For Ir2RuWO8 (Cmm2), the strain along [100] under uniaxial stress is sought at which the density equals 10.13 g/cm³ within a tolerance of 0.01 g/cm³. The calculations are done with PET-MAD-S 1.6 in UPET 0.3.1. A run may be performed at each of the settings 0, +1, +2 and +3 %, but at no other setting.

The first run, at 0 %, gives 10.20 g/cm³. The result so far is too high, and since stretching a crystal usually lowers its density, the setting +1 % is the appropriate next step. It gives 10.13 g/cm³. This lies within the tolerance of the target value, and no further runs are needed.